### Finding the right biaxial strain in the (0001) plane for a chosen volume per atom in Al4C3 (R-3m)

For Al4C3 (R-3m), the aim is a volume per atom of 11.28 Å³, within 0.02 Å³. The question is what biaxial strain in the (0001) plane gets there, and PBEsol calculations in Quantum ESPRESSO answer it. Here the choice is restricted: a run can be set up at -1, -0.5, 0, +0.5 and +1 %, but nowhere else.

To begin with, a calculation at 0 % yields 11.48 Å³.
The result so far is too high, and physics points the way: stretching a crystal usually gives it more volume. Moving accordingly to -1 % gives 11.28 Å³.
Close enough: the search is complete.